Search for a target minimum direct gap among crystals that contain aluminium

We search 16 crystals that contain aluminium for a minimum direct gap of 0.46 eV, within 0.10 eV, calculating one candidate at a time with WC in GPAW. The geometries were taken from an earlier relaxation with r2SCAN.

The known mean atomic mass of the candidates is as follows.

| candidate | mean atomic mass (u) |
|---|---|
| Al3InSb3As (Cm) | 79 |
| Al2GaAs3 (I-4m2) | 58 |
| Sc5AlN6 (R32) | 28 |
| AlB2N3 (Imm2) | 15 |
| NbAlSn2O6 (Amm2) | 45 |
| NbAlSiGeO8 (I-4m2) | 29 |
| ScAl2GaO6 (R3) | 26 |
| AlGaAg2S4 (I-42m) | 55 |
| Sc3AlN4 (C2/m) | 27 |
| AlAuPt2F12 (P-1) | 53 |
| AlGa3InN5 (Cm) | 42 |
| Zr2Al2O7 (C2/m) | 32 |
| Sc3Al2InN6 (C2) | 32 |
| AlIn2N3 (Imm2) | 50 |
| AlInAs2 (R3m) | 73 |
| ScZn4AlO7 (P6_3/mmc) | 34 |

Among crystals that contain aluminium, a higher mean atomic mass has mostly gone with a smaller minimum direct gap in earlier results, and the search uses this as a guide.

A first calculation for AlAuPt2F12 gives 1.03 eV.

The result exceeds the target. The next candidate therefore has a higher mean atomic mass: AlGaAg2S4 (55 u), which gives 0.97 eV.

The value is too high, so we turn to Al2GaAs3, whose mean atomic mass is higher at 58 u. Its result is 1.23 eV.

The result for Al2GaAs3 moved away from the target, against the rule of thumb, so the mean atomic mass is not all that counts. The search continues. Being above the target, this calls for a higher mean atomic mass. AlInAs2, at 73 u, gives 0.45 eV.

This crystal satisfies the tolerance and is the one looked for, and the search concludes after four runs.